There are 12 films that contain lead to choose from. We want one whose ionisation energy is 6.0 eV, within 0.1 eV, and we calculate one candidate at a time with PBE in GPAW 26.7.0.

Earlier calculations give the band gap of each candidate. The table below lists these values.

| candidate | crystal structure | film | band gap (eV) |
|---|---|---|---|
| TiSnPb2O6(010) | Amm2 | 8.0 Å | 2.21 |
| SnPbTeSe(11-20) | R3m | 6.7 Å | 0.49 |
| Pb5TeS4(010) | C2/m | 6.5 Å | 0.20 |
| CsPbI3(010) | Pnma | 4.9 Å | 3.05 |
| SrPbTe2(11-20) | R-3m | 9.4 Å | 1.61 |
| SnPbTeS(010) | Cm | 6.6 Å | 0.48 |
| PbAs2O6(11-20) | P-31m | 5.0 Å | 3.28 |
| CdPbTeSe(11-20) | R3m | 4.4 Å | 2.01 |
| PbSe(110) | rock salt | 19.8 Å | 0.26 |
| Ca2PbF6(10-10) | P-3m1 | 13.9 Å | 4.73 |
| CaPbO2(100) | Pmma | 7.4 Å | 1.44 |
| Pb3SeS2(100) | C2/m | 12.9 Å | 1.00 |

Among films that contain lead, a larger band gap has mostly gone with a higher ionisation energy in earlier results. This helps us decide which candidate to try.

The first candidate is Ca2PbF6(10-10), which gives 6.7 eV. Too high. To bring the value down, we move to a smaller band gap. The next candidate is PbAs2O6(11-20) with 3.28 eV, and it gives 6.8 eV. This is a setback. PbAs2O6(11-20) lands further from the target, contrary to the rule of thumb, which shows that the band gap is not the only factor. We keep searching. We are above the target, so the next crystal should have a smaller band gap. TiSnPb2O6(010) fits, with 2.21 eV, and gives 5.4 eV. The last two results define a straight line. It reaches the target at a band gap of roughly 2.67 eV, so we take CsPbI3(010), with 3.05 eV. The result is 6.0 eV. That is close enough to 6.0 eV, and the search ends with this crystal.